Among 13 selenium-doped crystals, we look for one whose substitution energy is 3.66 eV, give or take 0.20 eV, using PBEsol in VASP 6.6.1 to calculate one candidate after another.

Earlier calculations supply one number per candidate, the change in volume per atom:

```
candidate   crystal structure                                                                defect  change in volume (%)
CaPbS2                   R-3m                                            Se-doped, cell of 28 atoms                 0.837
AlGaInSb3                Pmm2                                            Se-doped, cell of 24 atoms                −0.874
Cd2HgS3                  P3m1                                            Se-doped, cell of 36 atoms                 0.747
CaCl2                    Pnnm                                            Se-doped, cell of 24 atoms                 1.469
InP               zinc blende                                            Se-doped, cell of 32 atoms                 0.524
RuAs2                    Pnnm                                            Se-doped, cell of 24 atoms                 0.376
NaCl                     Immm  Se-doped, +0.75% biaxial strain in the (110) plane, cell of 32 atoms                 1.630
MgZn5Te3S3               P3m1                                            Se-doped, cell of 36 atoms                 0.734
HfTaN2                  P-6m2                                            Se-doped, cell of 36 atoms                 3.785
SiC                  wurtzite                                            Se-doped, cell of 36 atoms                 2.411
GaB2P3                   P3m1                                            Se-doped, cell of 24 atoms                 0.677
Zr2N                 P4_2/mnm                                            Se-doped, cell of 24 atoms                 5.242
ZrOsP                   P-62m                                            Se-doped, cell of 27 atoms                 1.157
```

Within selenium-doped crystals, earlier results link a larger change in volume per atom to a higher substitution energy in most cases. That link steers the choice. The first candidate is Se-doped InP, with a substitution energy of 3.03 eV. The value is below the target, so the next choice is Se-doped CaPbS2, with a larger change in volume per atom of 0.837 %, and it gives 0.23 eV. With Se-doped CaPbS2, the result drifts away from the target instead of toward it, so factors besides change in volume per atom play a part. The search moves on. Since the result is too low, the search turns to Se-doped HfTaN2, whose change in volume per atom is larger at 3.785 %. Its result is 5.83 eV. A linear estimate from the last two results points to a change in volume per atom near 2.643 %. The closest remaining candidate is Se-doped SiC, with 2.411 %, and its result is 5.89 eV. Against the rule of thumb, Se-doped SiC takes us further from the target. The change in volume per atom is evidently not the only thing that counts, and the search continues. Since the result is too high, the search turns to Se-doped ZrOsP, whose change in volume per atom is smaller at 1.157 %. Its result is 1.84 eV. The last two results, taken along a straight line, suggest a change in volume per atom of about 1.721 %. Among the remaining candidates, Se-doped NaCl with 1.630 % lies closest. Its result is 3.56 eV. That is close enough to the target to end the search, after six runs, with this crystal.